Find the biaxial strain in the (010) plane at which FeNiB (Fmmm) has a density of 7.98 g/cm³, within 0.02 g/cm³. The runs use PBE in GPAW 26.7.0. The available settings are limited to -3, -2, -1 and 0 %.

We begin at 0 % and obtain 7.75 g/cm³. So far the result is too low, and stretching a crystal usually lowers its density. This points to −2 %, which gives 7.94 g/cm³. The last step pointed the right way but stopped short. At −3 %, further on, the result is 8.04 g/cm³. The target 7.98 g/cm³ falls between the results for the adjacent settings −3 % and −2 %, and neither lies within the tolerance. The closest result is 7.94 g/cm³, for −2 %. A linear estimate gives about −2.4 %.